For Ga2TeSe (P-3m1), the volume per atom depends on the biaxial strain in the (0001) plane. The aim is a volume per atom of 26.580 Å³, within 0.060 Å³. We calculate it with PBEsol+D3(BJ) in SIESTA 5.4.2. Runs are possible at 0, +1.2, +2.4 and +3.6 %, and at no other setting.

The search starts at 0 %, which gives 26.137 Å³. So far the result is too low. It is known that stretching a crystal usually gives it more volume. The search therefore moves to +1.2 %. The value there is 26.563 Å³. This is within the tolerance. No further run is needed.